At what pressure does the volume per atom of Mo (bcc) come to 15.75 Å³, within 0.02 Å³? Calculations with CHGNet 0.3.0 in the chgnet package answer this. The available settings are limited to 0, 1.5, 3 and 6 GPa.

At 0 GPa, the first calculation yields 15.91 Å³.

Our current value is too high, and pressure lowers the volume per atom. The search therefore moves to 3 GPa, which gives 15.74 Å³. That does it: 3 GPa gives 15.74 Å³, close enough to the target of 15.75 Å³. In all, we made two runs.